Matching a target ionisation energy within films with (100) faces

The task is to find, among 8 films with (100) faces, one with an ionisation energy of 5.02 eV within 0.10 eV. Each candidate is calculated in turn with PBE in GPAW with local orbitals. The crystal structures were relaxed beforehand with another method, PBEsol.

The band gap of each candidate is known from earlier calculations:

```
candidate       crystal structure    film  band gap (eV)
Al3SbAs2(100)                Imm2  10.3 Å          0.681
Al4GaP5(100)                  I-4   4.3 Å          0.717
GeO2(100)                P4_12_12   9.9 Å          3.285
MgZnO2(100)                Pmn2_1   6.5 Å          2.230
MgZnHgTe3(100)               Imm2   4.5 Å          1.890
SiGeO4(100)                Pmn2_1   7.0 Å          0.949
HfTiO4(100)                    C2   7.3 Å          3.064
Cu2GeSe3(100)                Imm2   4.0 Å          0.574
```

Guide for the choice: in earlier results for films with (100) faces, the ionisation energy is mostly higher where the band gap is larger.

For SiGeO4(100), the first candidate, the calculation gives 6.73 eV.

That is too high, so a crystal with a smaller band gap comes next: Cu2GeSe3(100), with a band gap of 0.574 eV. It gives 4.38 eV.

From the last two results, a linear estimate points to a band gap of about 0.676 eV. Of the remaining crystals, Al3SbAs2(100), at 0.681 eV, is nearest. It gives 5.01 eV.

This is the crystal that was looked for, so the search ends here.